We look for a shear modulus of 62.33 GPa, within 2.00 GPa, among 15 crystals of space group Imm2. The shear modulus is calculated with SevenNet-0 in SevenNet, one candidate at a time. Earlier calculations give the volume per atom of each candidate. Here they are.

```
candidate,volume per atom (Å³)
TaW3Si7Ge,14.21
Al4BSbAs4,22.27
Mg3Te2Se,31.59
GaIn2As2P,26.31
VW3Si7Ge,13.71
TaNb5As2P4,16.81
W2MoN3,10.39
In5AsP4,26.91
Al2In3As4P,26.29
SrCaCdPt2,24.27
ZrHfRe2W2,18.09
NbW3Si7Ge,14.25
ZrHfW2Mo2,18.50
PtW3Si5,14.15
GaIn4As5,28.42
```

Earlier results give us a rule of thumb for crystals of space group Imm2. When the volume per atom is larger, the shear modulus is mostly lower. This guides which candidate we try. We begin with GaIn2As2P and get 22.46 GPa. Too low. The next candidate should have a smaller volume per atom. We choose NbW3Si7Ge, whose volume per atom is 14.25 Å³, and get 57.15 GPa. From the last two results, a straight line points to a volume per atom of roughly 12.45 Å³. We take VW3Si7Ge, with 13.71 Å³, as the closest. It gives 62.20 GPa. This is the crystal we were looking for.